At which strain along [1-100] under uniaxial stress does the volume per atom of BN (P-6m2) reach 8.865 Å³, within 0.020 Å³? I answered this with rVV10 calculations in the unnamed code. The only settings available for runs are -4.5, -3, -1.5 and 0 %.

Starting at 0 %, I get 9.086 Å³.

The result so far is too high. Since stretching a crystal usually gives it more volume, I moved to -3 %, which gives 8.868 Å³.

That is within the tolerance, so the search ends here.